Search over strain along [110] under uniaxial stress for a given phonon-limited hole mobility at 300 K across the stress of AlP (zinc blende)

For AlP (zinc blende), the strain along [110] under uniaxial stress is varied until the phonon-limited hole mobility at 300 K across the stress is within 3.00 cm²/(V s) of 80.55 cm²/(V s). The runs use PBEsol in Quantum ESPRESSO. For the mobility, the bands were fitted to HSE06 in VASP, and the electron–phonon couplings come from a GGA in Quantum ESPRESSO. Only the following settings can be computed: -0.5, 0, +0.5 and +1 %.

A first run at 0 % yields 97.87 cm²/(V s). This is above the target, and one run does not show which direction lowers it, so a second run is made at +1 %. It gives 142.23 cm²/(V s). A linear estimate based on the last two runs gives roughly −0.39 %. The next run uses −0.5 %, nearest to that, and yields 79.11 cm²/(V s). The result lies close enough to the target of 80.55 cm²/(V s), so no further run is needed.

The table lists the runs above in the sequence in which they were made.

| strain (%) | phonon-limited hole mobility at 300 K across the stress (cm²/(V s)) |
|---|---|
| 0 | 97.87 |
| 1 | 142.23 |
| −0.5 | 79.11 |